For NbMo3S8 (Pmm2), the biaxial strain in the (010) plane required for a volume per atom of 17.82 Å³ within 0.07 Å³ is located by successive PBE+D3(BJ) runs in VASP. Calculations are available only at the following settings: -2.4, -1.2, 0, +1.2 and +2.4 %.

Starting at +2.4 %, the calculation returns 18.24 Å³. It is known that stretching a crystal usually gives it more volume. As the value so far is too high, the search moves to 0 %, which gives 17.50 Å³. Taking the last two results as linear gives about +1.0 % for the target. The nearest available setting is +1.2 %, with 17.87 Å³. The target of 17.82 Å³ is thus reached within tolerance after three runs.